To find the pressure at which AlB7N8 (Imm2) attains a volume per atom of 8.442 Å³, within 0.050 Å³, we performed a series of PBE+D3(BJ) calculations with VASP. Since runs are possible only at 0, 1.5, 3 and 6 GPa, the answer is restricted to these values.

At 0 GPa, the initial run gives 9.470 Å³. It is known that pressure lowers the volume per atom. As the current result was too high, this pointed to 1.5 GPa as the next setting, and the run there gave 9.082 Å³.

From a linear estimate through the previous two runs, the target should lie at about 4.0 GPa. The closest setting that can be used is 3 GPa, and it gives 8.810 Å³. Drawing a straight line through the last two points suggests that the target is reached at roughly 5.0 GPa. At the nearest available setting, 6 GPa, the calculation yields 8.418 Å³. This is close enough to the target of 8.442 Å³ to fall within the tolerance, which ended the search.